Question: which of 12 crystals of space group P4/mmm that contain oxygen has an elastic constant C12 of 65 GPa, within 5 GPa? We calculate the elastic constant C12 with PBEsol in the unnamed plane-wave code, one candidate at a time. The table lists the mean nearest-neighbour distance of every candidate, taken from earlier calculations.

| candidate | mean nearest-neighbour distance (Å) |
|---|---|
| Ca3MnO4 | 2.25 |
| Ba2VMnO6 | 2.09 |
| Ba6SiGeO2 | 2.87 |
| SrZrTi2O6 | 2.06 |
| Ti2Pb2O5 | 2.12 |
| Ca2TiFeO6 | 2.02 |
| La2TiRuO6 | 2.09 |
| ZnCdCu2O4 | 2.18 |
| NaLaHf2O6 | 2.19 |
| BaGe2PbO6 | 2.09 |
| Gd4BiSbO4 | 2.49 |
| Sr6SiGeO2 | 2.70 |

The choice is guided by earlier results for crystals of space group P4/mmm that contain oxygen, in which a larger mean nearest-neighbour distance mostly meant a lower elastic constant C12.

Ca2TiFeO6 first. Its elastic constant C12 is 100 GPa. Above target. Next is Ca3MnO4, with a larger mean nearest-neighbour distance of 2.25 Å. Result: 71 GPa. Too high, so we go to a larger mean nearest-neighbour distance: Sr6SiGeO2 (2.70 Å), which gives 23 GPa. Below target. Next is Gd4BiSbO4, with a smaller mean nearest-neighbour distance of 2.49 Å. Result: 66 GPa. This crystal meets the condition, and the search ends here.